To locate the biaxial strain in the (100) plane giving a band gap of 4.898 eV (within 0.010 eV) for ZrO2 (P4_2/nmc), a series of mBJ calculations was run in VASP. Before the properties were calculated, each structure had been relaxed at the PBE level. The grid of settings comprised -4.5, -3, -1.5 and 0 % only.

The first run, at -4.5 %, gave 4.757 eV. Since the result from the extreme setting used first was too low, all remaining candidates lay on one side of it. The run with -3 % followed and yielded 4.860 eV. The last step had moved in the right direction but not far enough, so the next run was made further on, at 0 %. It gave 4.968 eV. A straight line through the last two runs reached the target at about -1.9 %. The nearest available setting was -1.5 %, which gave 4.927 eV. Although the target of 4.898 eV fell between the results of the adjacent settings -3 % and -1.5 %, neither was within the tolerance. The nearest result was 4.927 eV, obtained with -1.5 %. Interpolating linearly gave an estimate of about -2.1 % for the target.